**Finding the pressure that gives AlGaB2N4 (R3m) the wanted volume per atom**

Our question is this: which pressure brings the volume per atom of AlGaB2N4 (R3m) to 8.26 Å³, to within 0.01 Å³? To find out, we run calculations with PBEsol in Quantum ESPRESSO 7.5. Only the settings 0, 3, 6 and 9 GPa can be used for the runs, so we have to pick from this list.

We start at 6 GPa and get 8.17 Å³. So far the value is too low. Here some physics helps: pressure lowers the volume per atom. Following that, we try 0 GPa and get 8.36 Å³. With a straight line through the two latest results, we expect the target near 3.2 GPa. The nearest setting we have is 3 GPa, and there we get 8.26 Å³. That is close enough to the target of 8.26 Å³, so the search stops here after three runs.